### Share of Cr replaced by V as a route to a target net spin moment per atom in CrClO (single layer)

To find the share of Cr replaced by V that brings the net spin moment per atom of CrClO (single layer) to 0.743 μB within 0.020 μB, runs with PBE in VASP 6.6.1 are made at several settings. Runs could be performed at 0, 25, 50, 75 and 100 % and at no other settings.

At 25 %, the first run yields 0.917 μB. The value exceeds the target, and with only one run the direction is unknown. A second run at 75 % gives 0.750 μB. Since this is within the tolerance of the target value, the search was complete after two runs.